### Tuning the strain normal to the plane of NaMgAs (P4/nmm) by biaxial strain in the (001) plane

The aim was to find the biaxial strain in the (001) plane at which NaMgAs (P4/nmm) attained a strain normal to the plane of 1.10 % within 0.10 %. Calculations were performed with PBEsol in VASP. Only the settings -2, -1, +1 and +2 % were available for the calculations.

At +1 %, the initial run resulted in -0.62 %. It is known that a crystal that is stretched in a plane usually gets thinner across it. As the current value was too low, -2 % was tried next and yielded 1.17 %. The target was met at -2 %, with 1.17 %, after two runs.